This search goes through 12 crystals that contain scandium until one reaches an elastic constant C33 of 206.7 GPa within 7.0 GPa. Calculations use PET-OMat-S in UPET 0.3.1, one candidate at a time.

The volume per atom of each candidate is known from earlier calculations:

\begin{tabular}{lr}
\hline
candidate & volume per atom (Å³) \\
\hline
Sc2CuSiN4 (P-6m2) & 11.8 \\
ScTaO4 (I4\_1md) & 12.2 \\
Y2ScGaN4 (P-42m) & 15.7 \\
ScIn2N3 (P-3m1) & 12.5 \\
ScGa2N3 (P3m1) & 12.7 \\
ScGaB2O6 (R-3) & 9.6 \\
MgScBiSb (P4/nmm) & 25.3 \\
ScAl2In3N6 (P31m) & 13.9 \\
ScTaSbP (P-6m2) & 20.0 \\
ScAl3C3 (P-6m2) & 13.6 \\
ScTaFeCo (P4mm) & 14.9 \\
ScFe2RuO6 (R3) & 11.0 \\
\hline
\end{tabular}

In earlier results for crystals that contain scandium, the elastic constant C33 is mostly lower where the volume per atom is larger. The search relies on this within these crystals. The first candidate is ScTaO4, with an elastic constant C33 of 402.0 GPa. That is too high, so a crystal with a larger volume per atom comes next: ScTaSbP, with a volume per atom of 20.0 Å³. It gives 151.7 GPa. Below the target, so the search turns to a smaller volume per atom. ScTaFeCo, at 14.9 Å³, yields 210.2 GPa. This is the crystal the search was looking for.